We determine, with CHGNet 0.3.0 calculations in the chgnet package, the biaxial strain in the (001) plane that brings the in-plane stress of Sn2SeS (Pmm2) to 0.38 GPa within 0.03 GPa. Calculations are available only at -2, -1, +1 and +2 %.

The search begins at +1 %, with a result of 0.18 GPa. So far the value is too low. The next setting, +2 %, is chosen on the side indicated by the fact that more stretching needs more tensile stress, and it gives 0.37 GPa. The result lies within the tolerance, so the search stops here.